The question here is which of 11 crystals of four elements reaches a minimum direct gap of 3.67 eV, within 0.20 eV. Candidates are calculated one after the other with HSE06, using VASP 6.6.1. The calculations use structures that had first been relaxed with PBEsol. The table below lists the mean atomic mass of each candidate, which was known before the search began.

```
candidate    structure  mean atomic mass (u)
Al2Ga2Sb3As      P-4m2                 79.20
K2TaSbO6         Fm-3m                 47.69
YSc3B4O12          R32                 22.95
Mg2HgTe2Se       I-4m2                 97.23
Cs2LiAgCl4        P4mm                 65.30
LaLuAl2O6        P-3m1                 46.38
Cs4NiPdSb4        C2/m                118.38
Ba2ZrTiO6         P4mm                 50.97
In2Ag2Te3S          C2                107.53
Cs2AgSbCl6       Fm-3m                 70.81
BaSr2Hf3O9       P-3m1                 66.14
```

Within crystals of four elements, previous results show an opposite trend between the two properties: as the mean atomic mass increases, the minimum direct gap mostly decreases. The next candidate is chosen with this in mind.

The first candidate is In2Ag2Te3S, and its minimum direct gap comes out as 1.03 eV. Too low, so the next choice is BaSr2Hf3O9, whose mean atomic mass is lower (66.14 u). The result is 5.48 eV. By a linear estimate from the last two results, the target corresponds to a mean atomic mass near 82.98 u. The closest remaining candidate is Al2Ga2Sb3As (79.20 u), which yields 1.34 eV. A linear estimate from the last two results places the target near a mean atomic mass of 71.85 u. The closest remaining candidate is Cs2AgSbCl6, at 70.81 u. It gives 3.26 eV. The closest result in this search was 3.26 eV, for Cs2AgSbCl6. According to the results and the rule used to choose candidates, the wanted crystal would need a mean atomic mass between 66.14 u and 70.81 u. Among the candidates not yet tried, none lies in that range, so the search closes without a match.